Among 13 crystals that contain fluorine, the one with a mean nearest-neighbour distance of 2.3040 Å, within 0.0200 Å, is sought. Candidates are calculated one after another with PW91, using GPAW.

The mean atomic mass of each candidate is already known and is listed below.

```
candidate         structure  mean atomic mass (u)
CaPdF6                  R-3                  32.6
InTlF6                  R-3                  54.1
SrCaF4                 R-3m                  33.9
BaClF                P4/nmm                  63.9
VF2                  rutile                  29.6
MgF2                 rutile                  20.8
SrPbF4                 R-3m                  61.8
ZrNiF6                Fm-3m                  33.0
LaYF6                  P2/m                  42.7
KZnF3      cubic perovskite                  32.3
CaF2                 rutile                  26.0
SrCdF4               P4/mmm                  46.0
CaF2                 Pmc2_1                  26.0
```

Previous results for crystals that contain fluorine show mean atomic mass and mean nearest-neighbour distance rising together in most cases, those with a higher mean atomic mass having a larger mean nearest-neighbour distance. This was used to direct the search.

The first candidate is BaClF, with a calculated mean nearest-neighbour distance of 2.8611 Å.

This result is too high, so a crystal with a lower mean atomic mass is taken next: ZrNiF6, with 33.0 u. It gives 2.0113 Å.

From the last two results, a linear estimate gives a mean atomic mass of roughly 43.6 u. The nearest remaining candidate, LaYF6, has 42.7 u and gives 2.3053 Å.

This crystal is therefore the one sought.